Of 11 crystals that contain tungsten, one with a band gap of 1.14 eV, within 0.01 eV, is sought. Each candidate is calculated in turn with HSE06@PBE in GPAW 26.7.0. Before these calculations, the structures had been relaxed with rev-vdW-DF2.

Known in advance, the mean atomic mass of every candidate:

```
candidate   structure  mean atomic mass (u)
WMo3Te7Se        P3m1                   120
WMo3Te2Se6       P3m1                   100
WMoSe4          P-3m1                    99
WMoTe3S            Pm                   116
WMo3S8          P-6m2                    61
W4Te3Se5           Pm                   126
WMo3Se8         P-6m2                    92
WMoSe4           Pmmn                    99
WMo3Te8          Pmm2                   124
WMoSe3S          P3m1                    91
WMoO4           P-3m1                    57
```

Earlier results for crystals that contain tungsten show that those with a higher mean atomic mass mostly have a smaller band gap. This guides the choice among the candidates.

1. For WMo3Te8, the first candidate, the band gap is 1.12 eV.
2. Below the target, so the choice moves to a lower mean atomic mass. WMo3Te7Se (120 u) gives 0.95 eV.
3. With WMo3Te7Se, the result moved away from the target. The rule of thumb fails here, so mean atomic mass is not the only factor. The search continues. Since the last result is too low, the next candidate has a lower mean atomic mass: WMoSe3S, at 91 u, giving 1.29 eV.
4. Estimate (straight line, last two results): mean atomic mass of 104 u. Remaining candidate closest to it: WMo3Te2Se6, 100 u. Result: 1.15 eV.

This meets the target of 1.14 eV, so the search ends with this crystal.